Which of 15 crystals of four elements has a band gap of 1.439 eV, within 0.100 eV? The band gap is calculated with B1WC in VASP, one candidate at a time. r2SCAN was used beforehand to relax the crystal structures.

The mean atomic mass of each candidate is already known and is listed below.

| candidate | mean atomic mass (u) |
|---|---|
| CdCu2GeTe4 (I-4) | 102.82 |
| Y2ScCu3O6 (C2/m) | 42.45 |
| InGaZnO4 (R3m) | 44.85 |
| Ga2TeSeS (Cc) | 75.62 |
| GaCuSiSe4 (Aem2) | 68.18 |
| AgCSN (R3m) | 41.49 |
| Al2InBiP2 (Cm) | 73.29 |
| Na2BeSnS4 (I-4) | 37.74 |
| AuCSN (R3m) | 63.76 |
| Al2GaAsP2 (I-4m2) | 43.43 |
| AlGa4In3As8 (Pm) | 78.11 |
| Mg4ZnCdO6 (P-3m1) | 30.92 |
| Zn2Si2SbAs3 (C2) | 66.68 |
| InCuSeS (Pm) | 72.35 |
| Mg4ZnHgO6 (P-3m1) | 38.27 |

Guiding the choice here is a trend from earlier results for crystals of four elements, in which a higher mean atomic mass mostly comes with a smaller band gap.

For the first candidate, AlGa4In3As8, the result is 0.660 eV. Too low. Next comes AuCSN, whose mean atomic mass is lower at 63.76 u, and it gives 2.197 eV. Drawing a straight line through the last two results points to a mean atomic mass of about 70.84 u. InCuSeS, with 72.35 u, is nearest among those left and gives 0.806 eV. From a linear estimate through the last two results, the target lies near a mean atomic mass of 68.44 u. The closest remaining candidate is GaCuSiSe4, at 68.18 u, giving 1.401 eV. That value lies within the tolerance, and the search among crystals ends here after four runs.